We are looking for a crystal with an electron affinity of 3.338 eV, within 0.100 eV, among 15 films that contain sulfur. The electron affinity of each candidate is calculated with PBEsol in VASP 6.6.1, one by one.

We can start from earlier results, which give the following values of band gap for the candidates.

\begin{tabular}{lrrr}
\hline
candidate & crystal structure & film & band gap (eV) \\
\hline
Na2SO4(001) & Fddd & 6.2 Å & 4.8 \\
Te8S(100) & C2 & 14.7 Å & 0.5 \\
Hg2TeS(11-20) & P3m1 & 8.8 Å & 0.8 \\
Ge4Te2SeS(010) & Cm & 4.0 Å & 0.6 \\
NaYSO(11-20) & P3m1 & 8.5 Å & 2.8 \\
Ca2ZrSnS6(010) & P2\_1/c & 10.5 Å & 0.9 \\
Zn5TeSe3S(010) & Imm2 & 4.0 Å & 1.9 \\
PbS(001) & rock salt & 14.6 Å & 0.7 \\
Hg4TeSeS2(010) & Cm & 8.6 Å & 0.7 \\
Mg5Se2S3(010) & Cm & 8.2 Å & 3.0 \\
CuSbS2(100) & Pnma & 12.0 Å & 0.3 \\
TiCu4S4(001) & I-42m & 5.2 Å & 0.7 \\
Zn5TeSe2S2(100) & Imm2 & 6.0 Å & 1.4 \\
NaSnS2(11-20) & R-3m & 7.7 Å & 1.2 \\
Pb5Se2S3(11-20) & R-3m & 8.5 Å & 1.2 \\
\hline
\end{tabular}

Among films that contain sulfur, a larger band gap has mostly gone together with a smaller electron affinity in earlier results. That helps decide which candidate to try.

Zn5TeSe2S2(100) goes first, and its electron affinity comes out at 3.768 eV. That is too high, so the next pick has a larger band gap: Zn5TeSe3S(010), at 1.9 eV. It gives 3.356 eV. That matches the target of 3.338 eV, so this crystal is the one the search was after.